At which biaxial strain in the (0001) plane does the minimum direct gap of ZrSe2 (R-3m) come to 1.84 eV, within 0.01 eV? This is found out here by a series of calculations with HSEsol, carried out in VASP. For the relaxation of the crystal structures, which was done before these calculations, HSE06+D3 had been used. For this question, the settings at which runs can be carried out are -1.5, -0.75, 0, +0.75 and +1.5 %, and no others.

To begin with, a calculation is made at 0 %. It gives 1.79 eV.

So far the value is too low. One run is not enough to show which way to go, so the calculation is repeated at +1.5 %, giving 1.84 eV. The target is therefore met within the tolerance, and the search ends here after two runs.